Which of 12 crystals of space group P2/m that contain oxygen has a Young's modulus of 247.0 GPa, within 7.0 GPa? The Young's modulus is calculated with PBE in the unnamed plane-wave code, one candidate at a time.

Earlier calculations provide the following mean nearest-neighbour distance for the candidates.

| candidate | mean nearest-neighbour distance (Å) |
|---|---|
| HfSi3O8 | 1.83 |
| SiGeSn2O8 | 1.90 |
| Ti3GeO8 | 1.94 |
| HfW3O8 | 2.00 |
| Ca4SnPbO8 | 2.21 |
| SiSn3O8 | 1.96 |
| SiGe2SnO8 | 1.88 |
| LiLaZrTiO6 | 2.10 |
| GeSn3O8 | 2.01 |
| Si3GeO8 | 1.80 |
| TiSi3O8 | 1.81 |
| Mg3ZnO4 | 2.13 |

Earlier results for crystals of space group P2/m that contain oxygen show that those with a larger mean nearest-neighbour distance mostly have a lower Young's modulus. This guides the choice.

Starting with LiLaZrTiO6, the result is 233.3 GPa. Since the value is too low, the search moves to a smaller mean nearest-neighbour distance. GeSn3O8, with 2.01 Å, gives 230.9 GPa. Contrary to the expected tendency, GeSn3O8 lies further from the target than before. The mean nearest-neighbour distance alone does not decide the outcome, and the search goes on. A value below the target calls for a smaller mean nearest-neighbour distance. The choice is SiSn3O8, whose mean nearest-neighbour distance is 1.96 Å, and its result is 245.1 GPa. SiSn3O8 gives 245.1 GPa and satisfies the requirement. In total, three runs were made.